# Finding the biaxial strain in the (001) plane that sets the strain normal to the plane of MgCd2HgSe4 (I-42m)

At which biaxial strain in the (001) plane does the strain normal to the plane of MgCd2HgSe4 (I-42m) reach -1.63 %, within 0.30 %? Calculations with PBEsol in GPAW 26.7.0 answer this. Only the values -2.4, -1.2, +1.2 and +2.4 % can be sampled in the calculations.

A first run at -2.4 % yields 3.37 %.

The last value was too high. It is known that a crystal that is stretched in a plane usually gets thinner across it. This points to -1.2 % as the next setting. The run gave 1.70 %.

From a straight line through the last two points, the target lies at about +1.2 %. The run at +1.2 % gives -1.75 %.

The result is within the tolerance, so the search stops. In total we made three runs.